# Biaxial strain in the (001) plane required for a target mean nearest-neighbour distance in InP (zinc blende)

At which biaxial strain in the (001) plane does the mean nearest-neighbour distance of InP (zinc blende) reach 2.574 Å, within 0.001 Å? This is answered with GFN1-xTB calculations in tblite. Runs are available only at -2, -1, 0, +1 and +2 %.

At +1 % the result is 2.594 Å. The last result was too high. Given that stretching a crystal usually moves its atoms apart, -1 % is chosen next. It yields 2.581 Å. The last two runs, joined by a straight line, put the target near -2.1 %. The run at -2 %, the closest setting available, gives 2.574 Å. The result lies within tolerance. Total: three runs.